# Formation energy of crystals of space group P2/m: screening for a target value

One candidate at a time, MACE-MPA-0 calculations in MACE 0.3.16 are used to find which of 9 crystals of space group P2/m reaches a formation energy of -0.68 eV/atom, to within 0.10 eV/atom. The table below lists the mean nearest-neighbour distance for each candidate, as obtained in earlier calculations.

| candidate | mean nearest-neighbour distance (Å) |
|---|---|
| Y2Sc2AlInAs6 | 2.7885 |
| MnFeNi3Pd3 | 2.6000 |
| Ta3NbC2 | 2.1904 |
| ZrSi2GeO8 | 1.8378 |
| Ba4SnPbO8 | 2.3301 |
| SnPbP2 | 2.4432 |
| Mg4HfSnO8 | 2.0584 |
| ScAl2InN4 | 2.1273 |
| WMoN | 2.1591 |

Previous results show that, for crystals of space group P2/m, the mean nearest-neighbour distances and formation energies mostly rise together: a larger mean nearest-neighbour distance goes with a higher formation energy. The choice was made accordingly.

Mg4HfSnO8 is calculated first: -2.76 eV/atom. Since the result is too low, MnFeNi3Pd3 follows, its mean nearest-neighbour distance being larger at 2.6000 Å. It gives -0.10 eV/atom. Linear estimate: mean nearest-neighbour distance about 2.4819 Å. The closest remaining candidate is SnPbP2, at 2.4432 Å. Result: 0.04 eV/atom. Departure from the rule of thumb at SnPbP2: the result moved away from the target. More than the mean nearest-neighbour distance is involved. The search is continued. To bring the value down, Ta3NbC2 is calculated (mean nearest-neighbour distance 2.1904 Å, smaller): -0.61 eV/atom. The crystal sought is therefore this one. No further candidates were examined.